**Screening crystals of space group C2/m for a target band gap**

The study searches 13 crystals of space group C2/m for one with a band gap of 2.4 eV, within 0.2 eV. We compute the band gap for one candidate after another, using HSE06@PBE in GPAW. A relaxation with PBEsol precedes these calculations and fixes the structures. We start from the mean atomic mass, which the table gives for each candidate.

```
candidate	mean atomic mass (u)
Mg3Sb2	63.3
SrTaNO2	62.9
LaTaSn2O6	65.3
MgS2	29.5
Al2O3	20.4
AlInS3	47.6
Al2Ga2GeO8	30.3
Hg6Si2O7	91.4
Sr2BiSbO6	60.2
PbGeO3	65.6
BaCO3	39.5
Pb7TeSe6	146.6
Sb3Se4Br	95.1
```

The search draws on earlier results for crystals of space group C2/m, in which the band gap is mostly smaller where the mean atomic mass is higher.

1. Our first calculation, on Al2O3, returns 6.5 eV.
2. The result exceeds the target. We therefore pick Hg6Si2O7, whose mean atomic mass is higher at 91.4 u, and obtain 2.1 eV.
3. The result falls short of the target. We therefore pick PbGeO3, whose mean atomic mass is lower at 65.6 u, and obtain 2.0 eV.
4. Against expectation from the mean atomic mass, the value for PbGeO3 lies further from the target. We carry on with the search. Since the value lies below the target, we choose a lower mean atomic mass and calculate Sr2BiSbO6 (60.2 u), which gives 3.0 eV.
5. Too high. The next candidate, LaTaSn2O6, has a higher mean atomic mass (65.3 u) and yields 2.4 eV.

This crystal is the one the search looks for, so it ends here.